Locating a given effective hole mass among crystals of space group Cmcm that contain chlorine

This entry documents a search among 8 crystals of space group Cmcm that contain chlorine for an effective hole mass of 0.299 mₑ (tolerance 0.070 mₑ), evaluating candidates individually with PBEsol in VASP.

Values of minimum direct gap from earlier calculations are available for all candidates and are shown here.

| candidate | minimum direct gap (eV) |
|---|---|
| CsInCl2 | 1.43 |
| CsSrCl3 | 5.29 |
| CsNaCl2 | 4.70 |
| CsCu2Cl3 | 1.94 |
| InCl | 1.04 |
| CsAgCl2 | 2.63 |
| CsKCl2 | 4.57 |
| TlCl | 2.14 |

For crystals of space group Cmcm that contain chlorine, earlier results indicate that minimum direct gap and effective hole mass mostly rise together. Candidates with a larger minimum direct gap are therefore expected to have a larger effective hole mass.

CsCu2Cl3 is taken first. Its effective hole mass comes out as 3.082 mₑ. To bring the result down, a crystal with a smaller minimum direct gap is chosen, namely InCl at 1.04 eV, and it yields 0.301 mₑ. This value lies within the tolerance, which identifies the crystal sought. The search stops after two runs.